### A target elastic constant C12 among crystals of space group P4/mmm that contain lead

Which of 12 crystals of space group P4/mmm that contain lead has an elastic constant C12 of 14.7 GPa, within 3.0 GPa? We calculated the elastic constant C12 one candidate at a time with PBEsol in GPAW 26.7.0. Earlier calculations provide the formation energy for the candidates, as summarised in the table.

| candidate | formation energy (eV/atom) |
|---|---|
| BaPbBi2 | -0.4979 |
| NaPbO2 | -1.1965 |
| Rb2SnPbI6 | -1.0855 |
| HgPbTe2 | -0.1794 |
| Pb4Te3Se | -0.3877 |
| AlPbS2F | -1.4064 |
| NaPb | -0.1479 |
| BaZr2PbO6 | -2.9384 |
| SnPb3Te3Se | -0.3711 |
| SrPbO2 | -1.9105 |
| Cs2SnPbI6 | -1.1613 |
| TaPbNO2 | -1.5809 |

Earlier results for crystals of space group P4/mmm that contain lead show that those with a higher formation energy mostly have a lower elastic constant C12, which guides the choice among these candidates.

We started with SnPb3Te3Se, which gives 53.7 GPa. Too high, so a higher formation energy was needed next. NaPb, with a formation energy of -0.1479 eV/atom, yields 16.3 GPa. That is close enough to the target, 14.7 GPa, and the search ends with this crystal after two runs.